# Finding the strain along [100] under uniaxial stress that gave CaMgF4 (Cmmm) a set band gap

Task: find the strain along [100] under uniaxial stress at which the band gap of CaMgF4 (Cmmm) reached 8.80 eV, within 0.01 eV. Calculations were run with HSE06@PBE in GPAW 26.7.0. The calculations started from structures already relaxed with PBE. Settings available for the runs: 0, +1.2, +2.4 and +3.6 %. Nothing in between could be run.

A first calculation at 0 % gave 8.88 eV. The result of the first run, made at an end of the range of settings, was too high. That left only the settings on one side. +1.2 % was tried next and gave 8.86 eV.

The last step went the right way but not far enough, so the next run was at +3.6 %, further on. It gave 8.79 eV. That met the target within the tolerance. The search was closed after three runs. Interpolating between runs, exactly 8.80 eV would have been reached at about +3.26 %.